Looking among crystals of space group R-3m for one with the wanted effective hole mass

Using PBEsol in ABINIT 10.8.3, the effective hole mass of 9 crystals of space group R-3m is calculated one at a time until one comes to 0.59 mₑ, within 0.02 mₑ. From earlier calculations, the band gap of each candidate is already known. Here they are:

| candidate | band gap (eV) |
|---|---|
| ScInN2 | 1.844 |
| NaCu3O2 | 1.261 |
| SrMgS2 | 2.434 |
| Cu3AgO2 | 0.684 |
| MgGeN2 | 2.384 |
| LuAgS2 | 1.838 |
| LiAgCl2 | 2.447 |
| CaZnO2 | 2.785 |
| AgAu3O2 | 0.773 |

For crystals of space group R-3m, earlier results suggest that the band gap and the effective hole mass mostly rise together: a larger band gap tends to mean a larger effective hole mass. I chose the candidates with this in mind. First came CaZnO2. Its effective hole mass came out at 0.84 mₑ. Since the result is above the target, I moved to a smaller band gap and took ScInN2 (1.844 eV), which gave 0.41 mₑ. Drawing a straight line through the last two results, the target should lie near a band gap of 2.238 eV. The closest remaining candidate is MgGeN2 (2.384 eV), which gave 0.72 mₑ. The short version is that the search found nothing. Its guiding rule and the values we have so far point to a band gap between 1.844 eV and 2.384 eV for the crystal we are after. Among the candidates still untried, none has a value in that interval. Of everything we computed, MgGeN2 was nearest, at 0.72 mₑ.